Calculations with PBE, performed in VASP, are used to find the biaxial strain in the (0001) plane that brings the band gap of GaAlN2 (R3m) to 2.31 eV within 0.02 eV. The set of settings for which runs are possible is limited to 0, +1, +2 and +3 %.

A first run at 0 % gives 2.52 eV.

Since the value at the extreme setting used first was too high, the search was continued on the only remaining side, with +2 %. A value of 2.31 eV was obtained.

This result meets the target within the tolerance. The search was accordingly concluded, two runs having been made in all.